The question is which share of Si replaced by Al brings the lattice parameter c of ZrTiSi2 (P2_1/m) to 6.8239 Å, within 0.0040 Å. Each run uses PET-OMAD-S in UPET 0.3.1. Only the settings 0, 6.25, 12.5 and 25 % are available for runs.

Starting at 6.25 % gives 6.7658 Å. The value falls short of the target, and the right direction is not yet clear. At 12.5 %, the result is 6.7740 Å. The last step went the right way but not far enough. At 25 %, further on, the result is 6.8231 Å. That meets the target of 6.8239 Å within tolerance. The search stops here, after three runs.